Search among crystals that contain oxygen for a target effective hole mass

This section describes how I searched 13 crystals that contain oxygen for an effective hole mass of 2.53 mₑ (within 0.08 mₑ), computing the effective hole mass for each candidate in turn with PBE in VASP 6.6.1.

The band gap of each candidate is known from earlier calculations and is listed below.

| candidate | structure | band gap (eV) |
|---|---|---|
| Hf2AsClO2 | P2_1 | 1.12 |
| GaBiO3 | C2/m | 1.69 |
| ZrSi3O8 | R3m | 4.52 |
| Zr3GeO8 | Immm | 2.08 |
| LiAlO2 | P4_12_12 | 4.60 |
| Zr3GeO8 | I-42m | 4.05 |
| LuVO4 | I4_1/amd | 2.85 |
| TiSi2O6 | C2 | 4.07 |
| Y2NbBiO7 | Imma | 2.13 |
| Y2AlGaO6 | R-3 | 4.70 |
| Mg2ZnCdO4 | I4/mmm | 0.53 |
| MgNb2O6 | P4_2/mnm | 2.17 |
| CaZnCd2O4 | Pm | 0.71 |

I picked the next candidate using a trend seen in earlier results for crystals that contain oxygen, where those with a larger band gap mostly also have a larger effective hole mass.

The effective hole mass of Hf2AsClO2, the first candidate, is 0.64 mₑ. Since the result falls short of the target, the next candidate has a larger band gap. I took LuVO4 (2.85 eV) and obtained 5.73 mₑ. Linearly, the last two results suggest a band gap of roughly 1.76 eV. The nearest remaining candidate, GaBiO3 (1.69 eV), gives 0.74 mₑ. Drawing a straight line through the two most recent results gives a band gap of roughly 2.11 eV. I therefore calculated Y2NbBiO7 (2.13 eV), the nearest candidate left, and obtained 2.48 mₑ. This crystal is therefore the one I was looking for.